**Search for a target ionisation energy in a set of films with (110) faces**

The aim is to find, among 11 films with (110) faces, a crystal whose ionisation energy is 6.8 eV to within 0.1 eV. Candidates are calculated one after another using PBE in GPAW 26.7.0. Previous calculations give the following band gaps for the candidates.

| candidate | crystal structure | film | band gap (eV) |
|---|---|---|---|
| ZnSiP2(110) | I-42d | 9.6 Å | 1.0 |
| GeSn(110) | zinc blende | 4.4 Å, H-capped | 1.4 |
| SrCO3(110) | Pnma | 11.2 Å | 3.5 |
| Ge2N2O(110) | Imm2 | 8.8 Å | 1.7 |
| YIrC2(110) | Amm2 | 8.5 Å | 0.3 |
| SnPbO2(110) | Imma | 7.9 Å | 1.4 |
| Pb2SeS(110) | P4/mmm | 9.2 Å | 0.7 |
| InBi(110) | zinc blende | 9.7 Å | 0.2 |
| CsRbClF(110) | P4mm | 12.6 Å | 4.6 |
| HfSiO4(110) | I4_1/amd | 9.4 Å | 4.4 |
| ZnF2(110) | rutile | 6.8 Å | 3.4 |

In earlier results for films with (110) faces, the band gap and the ionisation energy mostly rise together, so that a larger band gap tends to accompany a higher ionisation energy. This informs the choice of candidate.

Calculation begins with Pb2SeS(110), which gives 4.4 eV.

Since the value falls short of the target, the next candidate has a larger band gap. This is ZnF2(110) (3.4 eV), which yields 8.5 eV.

The result is too high, so a crystal with a smaller band gap is taken next: Ge2N2O(110), with a band gap of 1.7 eV. It gives 6.8 eV.

This candidate satisfies the target within the tolerance, which completes the search after three runs.